Finding the pressure that gives Re3B (Cmcm) the wanted mean nearest-neighbour distance

At which pressure does the mean nearest-neighbour distance of Re3B (Cmcm) reach 2.225 Å, within 0.002 Å? I ran r2SCAN calculations in VASP 6.6.1 to find out. Calculations were possible at 0, 5, 10, 15 and 20 GPa, and at no other settings.

The first calculation, at 0 GPa, gives 2.228 Å. The value so far is too high. Since pressure usually brings the atoms closer together, the next run goes to 5 GPa, which gives 2.220 Å. Between 0 GPa and 5 GPa there is no other setting, and the target of 2.225 Å sits between their results. Neither is within the tolerance. The nearer one is 0 GPa, giving 2.228 Å. Drawing a straight line between the two gives about 1.9 GPa for the target.